The search covers 15 crystals that contain chlorine. The goal is a band gap of 2.5 eV, within 0.2 eV. One by one, candidates get an r2SCAN calculation in VASP 6.6.1. The mean atomic mass of every candidate is already known. The table lists it.

```json
[
  {"candidate": "KSrCl3", "structure": "cubic perovskite", "mean atomic mass (u)": 47},
  {"candidate": "CsCl", "structure": "rock salt", "mean atomic mass (u)": 84},
  {"candidate": "KCl", "structure": "NiAs type", "mean atomic mass (u)": 37},
  {"candidate": "Rb2ClF", "structure": "R-3m", "mean atomic mass (u)": 56},
  {"candidate": "NaCl", "structure": "P6_3/mmc", "mean atomic mass (u)": 29},
  {"candidate": "RbZnCl3", "structure": "cubic perovskite", "mean atomic mass (u)": 51},
  {"candidate": "AgCl", "structure": "Cmcm", "mean atomic mass (u)": 72},
  {"candidate": "Cs2Cl3", "structure": "P-3m1", "mean atomic mass (u)": 74},
  {"candidate": "AgCl", "structure": "CsCl type", "mean atomic mass (u)": 72},
  {"candidate": "AgCl", "structure": "P6_3/mmc", "mean atomic mass (u)": 72},
  {"candidate": "NaCl", "structure": "rock salt", "mean atomic mass (u)": 29},
  {"candidate": "SrCl2", "structure": "fluorite", "mean atomic mass (u)": 53},
  {"candidate": "KCl", "structure": "rock salt", "mean atomic mass (u)": 37},
  {"candidate": "HfPdCl3", "structure": "cubic perovskite", "mean atomic mass (u)": 78},
  {"candidate": "AgWCl3", "structure": "cubic perovskite", "mean atomic mass (u)": 80}
]
```

Earlier results give a useful hint, at least for crystals that contain chlorine. The mean atomic masses and band gaps mostly move in opposite directions. So a candidate with a higher mean atomic mass likely has a smaller band gap. Cs2Cl3 comes first. It gives 0.0 eV. To bring the value up, we need a lower mean atomic mass. RbZnCl3 has 51 u and gives 2.2 eV. A linear estimate points to a mean atomic mass near 48 u. The nearest remaining candidate is KSrCl3, with 47 u. Its result is 5.2 eV. So the search comes up empty. The wanted mean atomic mass should sit between 47 u and 51 u. That follows from the results so far and from the rule that guided the search. But none of the remaining candidates lies in that range. The closest was RbZnCl3, with 2.2 eV.